# Determination of the share of Ga replaced by Cd required for a target distance to the site's neighbours in GaBi (P4/nmm)

For GaBi (P4/nmm), the share of Ga replaced by Cd required to bring the distance to the site's neighbours to 3.1994 Å, within 0.0040 Å, was established by a series of PET-OMat-S calculations with UPET 0.3.1. The search is limited to the values 0, 6.25, 12.5 and 25 %, at which calculations can be performed.

A value of 3.2102 Å resulted from the initial run at 12.5 %. As the result exceeded the target and one run does not indicate the direction, a second calculation was performed at 6.25 %, yielding 3.1969 Å.

This is within the tolerance, and the search was therefore ended. Interpolation between the runs places a value of exactly 3.1994 Å at about 7.42 %.